## Adjusting pressure to reach a target lattice parameter b in Si3Ge2SnN8 (Pm)

At which pressure does Si3Ge2SnN8 (Pm) have a lattice parameter b of 3.02 Å, to within 0.01 Å? Calculations with PBEsol in the unnamed code are used to answer this. For now, the runs are limited to the settings 0, 5, 10 and 15 GPa.

Starting at 15 GPa, the calculation gives 2.98 Å.
At present the value is too low. Physics tells us that pressure usually shortens the lattice parameters, so 5 GPa comes next. Its result is 3.02 Å.
With 3.02 Å at 5 GPa, the target of 3.02 Å is met after two runs.